Which biaxial strain in the (0001) plane gives VSe2 (CdI2 type) a volume per atom of 19.19 Å³, within 0.02 Å³? This is determined with PBE+D3(BJ) in the unnamed code. Calculations can be run at 0, +0.75, +1.5 and +2.25 % only.

A first run at +1.5 % yields 19.07 Å³.

So far the result is too low, and because stretching a crystal usually gives it more volume, the search moves to +2.25 %: 19.19 Å³. The result is within the tolerance, and the search stops.